Determination of the biaxial strain in the (001) plane at which YGaH2O4 (Pm) attains a specified minimum direct gap

Calculations with PBEsol in GPAW are carried out at several values of the biaxial strain in the (001) plane until the minimum direct gap of YGaH2O4 (Pm) lies within 0.010 eV of 3.400 eV. The calculations start from structures relaxed beforehand with PBE. The settings open to calculation are restricted to -3, -2, -1 and 0 %.

Starting at 0 %, one obtains 3.162 eV. The search began at the end of the range. That first value was too low. So the remaining settings all lie on one side. Next comes -1 %, which gives 3.248 eV.

From the last two runs, a linear estimate puts the target at about -2.8 %. At -3 %, the nearest setting to this, the result is 3.400 eV. The result meets the target within the tolerance, and the search stops here, after three runs.